We search 10 sheets that contain hydrogen for one with an ionisation energy of 9.0 eV, within 0.1 eV. Each candidate is calculated in turn with PBE+D3(BJ) in Quantum ESPRESSO. Earlier calculations give the band gap for every candidate, as listed here.

| candidate | form | band gap (eV) |
|---|---|---|
| AlHO2 | 2 layers | 4.457 |
| MgAl2H8 | single layer | 4.678 |
| CaH2O2 | 3 layers | 3.731 |
| SrH4O3 | 2 layers | 4.130 |
| H3OF | 2 layers | 7.015 |
| Na2SnH6O6 | 2 layers | 3.676 |
| MgH2O2 | 5 layers | 3.335 |
| LiPH2O2 | single layer | 5.393 |
| HC | 4 layers | 3.542 |
| Mg4H2O5 | 2 layers | 2.625 |

For sheets that contain hydrogen, earlier results suggest that the band gap and the ionisation energy tend to rise together. That helps in choosing which candidate to try.

The first candidate is HC, and its ionisation energy comes out as 4.8 eV.

Since the value is too low, we move to H3OF, which has a larger band gap (7.015 eV). The result is 8.9 eV.

This crystal is the one we were looking for.